**Tuning of LiGaSeS (I2_12_12_1) toward a target band gap by means of the biaxial strain in the (001) plane**

For LiGaSeS (I2_12_12_1), the biaxial strain in the (001) plane is sought at which a band gap of 4.520 eV is obtained, with a tolerance of 0.005 eV. All runs were carried out with G0W0@HSE06 in VASP. The structures used here were obtained from a previous relaxation with r2SCAN. The set of settings for which runs are possible is limited to -1.5, -0.75, 0, +0.75 and +1.5 %.

At 0 %, a value of 4.476 eV is obtained. As the value is too low and one run gives no indication of the direction to take, the calculation is repeated at −0.75 %, yielding 4.500 eV. A straight line through the last two results reaches the target at about −1.37 %. The nearest available setting, −1.5 %, gives 4.522 eV. This result meets the target within the tolerance. The search was accordingly concluded, three runs having been made in all.